Among 8 crystals of two elements, one with a density of 10.7 g/cm³ within 0.3 g/cm³ is sought. r2SCAN+D4 calculations in VASP 6.6.1, one candidate at a time.

Candidates and their known mean atomic mass:

| candidate | structure | mean atomic mass (u) |
|---|---|---|
| BaO | rock salt | 77 |
| TaN | P6/mmm | 97 |
| HfN | rock salt | 96 |
| PbS | CsCl type | 120 |
| ZnS | zinc blende | 49 |
| LiW | Fd-3m | 95 |
| ZnPt | P4/mmm | 130 |
| PtSe | zinc blende | 137 |

Earlier results for crystals of two elements show that a higher mean atomic mass mostly goes with a higher density. This guides the choice of candidates. Candidate 1 is TaN, with a density of 14.1 g/cm³. Above the target, so a lower mean atomic mass is tried next. BaO, at 77 u, gives 5.9 g/cm³. The last two results, joined linearly, point to a mean atomic mass of about 89 u. Of those left, LiW is closest (95 u). Result 10.8 g/cm³. Match found after three runs: this crystal meets 10.7 g/cm³ within tolerance.